The pressure is sought at which the density of BaTiSO2 (P4/mmm) comes to 5.37 g/cm³ (tolerance 0.01 g/cm³). Method: MACE-MPA-0+D3(BJ) in MACE. The search is restricted to the settings 0, 2.5, 5 and 7.5 GPa.

The first run, at 2.5 GPa, gives 5.28 g/cm³.

Pressure raises the density. With the value too low, the search moves to 7.5 GPa, which gives 5.46 g/cm³.

A linear estimate puts the target at about 5.0 GPa, so 5 GPa is next and gives 5.37 g/cm³.

This lies within the tolerance. Done after three runs.